# Screening of crystals that contain magnesium with respect to band gap

For a set of 9 crystals that contain magnesium, a candidate with a band gap of 1.0 eV, within 0.1 eV, was sought. The calculations were performed with VASP and r2SCAN, one candidate at a time. Earlier calculations provide the formation energy for every candidate. These values are given below.

| candidate | structure | formation energy (eV/atom) |
|---|---|---|
| MgTi2O5 | Cmcm | -3.3239 |
| Lu2MgTiO6 | P4/mmm | -3.2010 |
| MgCuO2 | P-6m2 | -1.8039 |
| Mg3ZnS4 | P4/mmm | -1.4237 |
| MgIn4CdSe8 | F-43m | -0.8105 |
| Sr2Mg3CdBi2Sb2 | Cm | -0.7780 |
| Mg3ZnCl8 | P1 | -1.8771 |
| Mg2SiSnN4 | C2 | -0.9287 |
| Mg2ZnCd2O5 | Cm | -1.9512 |

Earlier results for crystals that contain magnesium show that those with a higher formation energy mostly have a smaller band gap. This trend was used to guide the choice of candidates.

For Mg3ZnCl8, the first candidate, the band gap was calculated as 5.6 eV.

Since the value exceeded the target, Sr2Mg3CdBi2Sb2, with a higher formation energy of -0.7780 eV/atom, was calculated next, yielding 1.0 eV.

With 1.0 eV, Sr2Mg3CdBi2Sb2 satisfies the target of 1.0 eV, and the search was concluded after two runs.